Among 8 crystals of space group R3m, a crystal with a longitudinal speed of sound of 5.3 km/s, to within 0.1 km/s, was sought. Candidates were calculated one after another with SevenNet-0, using SevenNet.

The table below gives the mean nearest-neighbour distance of every candidate, as known from previous calculations.

| candidate | mean nearest-neighbour distance (Å) |
|---|---|
| Ge2SnN4 | 2.0042 |
| YAgSeO | 2.4972 |
| YAgSO | 2.4471 |
| AlB4N5 | 1.5681 |
| CaMnS2 | 2.4901 |
| YAgTeO | 2.5806 |
| Al3Ga2As5 | 2.4793 |
| YSc3InN5 | 2.2960 |

For crystals of space group R3m, previous results indicated that the mean nearest-neighbour distance and the longitudinal speed of sound mostly moved in opposite directions, those with a larger mean nearest-neighbour distance having a lower longitudinal speed of sound. This informed the selection.

The search began with AlB4N5, which gave a longitudinal speed of sound of 13.2 km/s.

Being too high, the result led to the choice of YAgSO, a crystal with a larger mean nearest-neighbour distance of 2.4471 Å, which yielded 4.1 km/s.

A linear estimate based on the last two results gave a mean nearest-neighbour distance of about 2.3312 Å. The candidate YSc3InN5, with 2.2960 Å, was closest and resulted in 7.3 km/s.

The search ended without a match. The results so far, together with the rule that guided the search, placed the mean nearest-neighbour distance of the wanted crystal between 2.2960 Å and 2.4471 Å, but none of the untried candidates had a mean nearest-neighbour distance in that range. The closest result was that of YAgSO, at 4.1 km/s.